We require a crystal, from 10 crystals that contain tellurium, whose band gap is 0.789 eV (tolerance 0.050 eV). Each candidate is calculated in turn with VASP at the HSEsol level. Before these calculations, all structures had been relaxed using PBE+D3(BJ).

For guidance, the mean atomic mass of each candidate, already known, is tabulated below.

| candidate | structure | mean atomic mass (u) |
|---|---|---|
| InSb3Te6 | Cm | 125 |
| SnTe2 | P6_3mc | 125 |
| BiSbTe3 | P2_1/m | 143 |
| Al2GaInTeSe3 | Cm | 75 |
| PtTe2 | CdI2 type | 150 |
| AlGaIn2TeSe3 | Cm | 86 |
| Ga5In3Te3Se5 | P3m1 | 92 |
| Bi2Te3 | R-3m | 160 |
| ZrHfTiTe6 | R3 | 120 |
| BiSb3Te2Se4 | Pm | 115 |

In crystals that contain tellurium, earlier calculations show the band gap tending to be smaller when the mean atomic mass is higher. Candidates are chosen with this in mind.

ZrHfTiTe6 was calculated first and gives 0.000 eV. This is below the target, so a crystal with a lower mean atomic mass was chosen next: Al2GaInTeSe3, whose mean atomic mass is 75 u. It gives 1.561 eV. From the last two results, a linear estimate puts the target at a mean atomic mass of roughly 97 u. Among those left, Ga5In3Te3Se5 is nearest with 92 u. It yielded 0.517 eV. The last two results, joined by a straight line, point to a mean atomic mass of about 88 u. AlGaIn2TeSe3, with 86 u, is the closest remaining candidate and gives 1.280 eV. Search closed after four runs. On the results to date and the rule used to guide the search, the required crystal should have a mean atomic mass between 86 u and 92 u. None of the candidates not yet tried falls within that range. The nearest result was that of Ga5In3Te3Se5, at 0.517 eV.